The maximum zone-centre phonon frequency without LO shift of 11 crystals of space group P3m1 that contain bromine is calculated one candidate after another with PET-OMat-S in UPET 0.3.1, until one is within 20.00 cm⁻¹ of 215.59 cm⁻¹. Earlier calculations provide the volume per atom for all candidates, as listed below.

```
candidate,volume per atom (Å³)
LuCuBrN,18.616
CuAu2Br2Cl,21.744
Co2BrN,14.213
ZnHgBiBr,35.455
CuAg2Br2Cl,21.996
CuAuBr2,26.248
K2CuBr2Cl,28.714
Li2CuBr2Cl,19.490
CuAgBr2,26.760
Au2BrCl,27.579
CoNiPBr,18.337
```

Among crystals of space group P3m1 that contain bromine, a larger volume per atom has mostly gone together with a lower maximum zone-centre phonon frequency without LO shift in earlier results, and the choice was made accordingly.

Co2BrN is calculated first. Its maximum zone-centre phonon frequency without LO shift is 568.12 cm⁻¹. Since the value is too high, the next candidate should have a larger volume per atom. K2CuBr2Cl (28.714 Å³) is chosen and gives 184.84 cm⁻¹. From the last two results, a linear estimate gives roughly 27.551 Å³ for the volume per atom. The candidate left that comes nearest is Au2BrCl (27.579 Å³). It gives 262.20 cm⁻¹. Based on the results and the rule used to guide the search, the crystal sought should have a volume per atom between 27.579 Å³ and 28.714 Å³. None of the remaining candidates falls within these limits, so the search was stopped. The nearest value came from K2CuBr2Cl (184.84 cm⁻¹).